Screening of crystals that contain nitrogen for a target effective hole mass

Among 15 crystals that contain nitrogen, a crystal with an effective hole mass of 1.73 mₑ within 0.06 mₑ is sought. The effective hole mass is calculated for one candidate at a time, with rev-vdW-DF2 in CP2K. The crystal structures had been relaxed beforehand with r2SCAN. The band gap of each candidate is known from earlier calculations and is listed below.

```
candidate,band gap (eV)
Si5GeN8 (Pm),4.06
Zr3Si3N8 (R3),2.42
Sc3AlInN5 (R3m),0.88
AlGa4BN6 (P3m1),2.41
Sc3Al2InN6 (C2),1.28
Na3BN2 (P2_1/c),1.69
Hf3N2O3 (Cmcm),3.44
Al5BN6 (P3m1),4.23
Sc3InN4 (C2/c),1.05
Sc2AlInN4 (Pmm2),1.20
Sc5InN6 (Cm),1.12
ScInN2 (Pmmn),1.72
Hf3Si3N8 (R3),2.79
La2Sc8AlInN12 (C2/m),0.54
Ta3NbN4 (C2),0.51
```

The choice is guided by earlier results for crystals that contain nitrogen, in which a larger band gap mostly came with a larger effective hole mass.

1. The first candidate is Sc2AlInN4, with a calculated effective hole mass of 0.58 mₑ.
2. With the result too low, Hf3Si3N8 is calculated next, as its band gap of 2.79 eV is larger. The value obtained is 1.82 mₑ.
3. The last two results, joined by a straight line, point to a band gap of about 2.67 eV. The candidate Zr3Si3N8, with 2.42 eV, lies closest and gives 1.75 mₑ.

The crystal sought is thereby found, and no further candidates are examined.